**Matching a required Young's modulus within crystals that contain antimony**

Among 11 crystals that contain antimony, we look for one whose Young's modulus equals 64.4 GPa within 3.0 GPa. UPET calculates the Young's modulus at the PET-OMAD-S level for one candidate at a time. For each candidate, the mean nearest-neighbour distance is known from earlier calculations and appears in the following table.

<table>
<tr><th>candidate</th><th>structure</th><th>mean nearest-neighbour distance (Å)</th></tr>
<tr><td>Al2In2SbAs2P</td><td>Amm2</td><td>2.50</td></tr>
<tr><td>Al2In2Sb3P</td><td>R3m</td><td>2.61</td></tr>
<tr><td>K4ZnSbAs</td><td>R3m</td><td>2.98</td></tr>
<tr><td>NiCuSb2</td><td>P-3m1</td><td>2.57</td></tr>
<tr><td>AlIn2Sb2P</td><td>P3m1</td><td>2.61</td></tr>
<tr><td>RhSb3</td><td>Im-3</td><td>2.61</td></tr>
<tr><td>GaBSbP</td><td>P3m1</td><td>2.14</td></tr>
<tr><td>In4SbAsP2</td><td>Cm</td><td>2.59</td></tr>
<tr><td>AlIn4SbAs2P2</td><td>C2</td><td>2.51</td></tr>
<tr><td>AlGaSbP</td><td>Pmm2</td><td>2.46</td></tr>
<tr><td>Ga3BSbP3</td><td>Pmm2</td><td>2.27</td></tr>
</table>

The choice draws on earlier results for crystals that contain antimony: where the mean nearest-neighbour distance is larger, the Young's modulus is mostly lower.

Starting with Ga3BSbP3, we obtain 116.4 GPa. That is too high, so the next candidate has a larger mean nearest-neighbour distance: NiCuSb2, at 2.57 Å. It gives 106.2 GPa. Above target. Next comes Al2In2Sb3P, with a larger mean nearest-neighbour distance (2.61 Å), and the result is 57.0 GPa. To raise the value, we pick a crystal with a smaller mean nearest-neighbour distance, In4SbAsP2 at 2.59 Å. It gives 64.9 GPa. That result matches the target within the tolerance, and this crystal is the one the search looks for.